This section searches 12 crystals that contain beryllium for a formation energy of -1.34 eV/atom within 0.07 eV/atom, calculating one candidate after another with PBEsol in VASP. Values of mean nearest-neighbour distance for the candidates, from earlier calculations:

```
candidate      structure  mean nearest-neighbour distance (Å)
Be3Ni         Cu3Au type                                2.275
TaVBe2P2           P-6m2                                2.229
ZnBe2Cd2Te5          R3m                                2.549
Be4CuAs3           P-6m2                                2.398
Zn3Be3Se5S          P3m1                                2.279
La2YScBe4O10          P1                                1.753
Be4S3O             P-43m                                1.873
Y2Be3As4           P-6m2                                2.325
Mg2Be9Ga           P-62m                                2.296
Zn6BeHgS8           P3m1                                2.289
ZnBeSe2           Pmn2_1                                2.270
ZnBePb2As4         I-42m                                2.401
```

Earlier results for crystals that contain beryllium show that those with a larger mean nearest-neighbour distance mostly have a higher formation energy. This guides the choice of the next candidate.

1. Starting with Zn6BeHgS8, the calculated formation energy is -0.73 eV/atom.
2. Since the value lies above the target, TaVBe2P2 is chosen for its smaller mean nearest-neighbour distance of 2.229 Å. It yields -0.27 eV/atom.
3. Contrary to the guide, TaVBe2P2 moves the result away from the target. The mean nearest-neighbour distance is therefore not the only factor, and the search goes on. Since the value lies above the target, Be4S3O is chosen for its smaller mean nearest-neighbour distance of 1.873 Å. It yields -1.36 eV/atom.

The target of -1.34 eV/atom is met by Be4S3O, at -1.36 eV/atom, after three runs.